Search for the share of W replaced by Mo that gives ReW3 (Pm-3n) the wanted density

At which share of W replaced by Mo does the density of ReW3 (Pm-3n) reach 17.5 g/cm³, within 0.3 g/cm³? This was determined with PBEsol calculations in VASP 6.6.1. At 0, 33.3, 83.3 and 100 %, and at no other setting, runs could be performed.

The first run, at 83.3 %, gives 14.0 g/cm³.

A second run at 0 % is needed, since the first value lies below the target and says nothing about the direction. It returns 19.6 g/cm³.

A straight line through the last two runs reaches the target at about 31 %. The nearest available setting is 33.3 %, which gives 17.4 g/cm³.

With this value inside the tolerance, the search is complete.